Finding a wanted maximum zone-centre phonon frequency without LO shift within crystals that contain lead

Among 11 crystals that contain lead, one with a maximum zone-centre phonon frequency without LO shift of 245.4 cm⁻¹, within 30.0 cm⁻¹, was sought. Candidates were calculated one after another with SevenNet-l3i5 in SevenNet 0.13.0. The mean nearest-neighbour distance of each candidate was known from earlier calculations and is listed below.

```
candidate           mean nearest-neighbour distance (Å)
Sc2ZnPb (P4/mmm)                                  2.981
ZrNbPb2O6 (P4mm)                                  2.136
Ba3HfPb2O9 (Amm2)                                 2.300
TaPb2AsO6 (Fm-3m)                                 2.195
ZrNbPb2O6 (R3m)                                   2.143
Cd2PbSe2S (I-4m2)                                 2.695
Nb2Pb4O9 (P-3m1)                                  2.149
ZrSnPb2O6 (Cm)                                    2.134
CdPbSe2 (R3m)                                     2.770
YNbPb2O6 (Fm-3m)                                  2.229
SnPbBi2O6 (P4/mmm)                                2.238
```

Earlier data on crystals that contain lead linked a larger mean nearest-neighbour distance with a lower maximum zone-centre phonon frequency without LO shift in most cases. This relation, limited to crystals that contain lead, directed the search. Candidate 1, Sc2ZnPb, gave a maximum zone-centre phonon frequency without LO shift of 161.9 cm⁻¹. Too low. A smaller mean nearest-neighbour distance was sought, and CdPbSe2, at 2.770 Å, gave 159.8 cm⁻¹. The result for CdPbSe2 moved away from the target, against the rule of thumb, so the mean nearest-neighbour distance was not all that counted. The search continued. Since the value fell short of the target, Cd2PbSe2S was chosen for its smaller mean nearest-neighbour distance of 2.695 Å. Its result was 226.4 cm⁻¹. With this result inside the tolerance, the crystal was identified and no further candidates were examined. The search used three runs.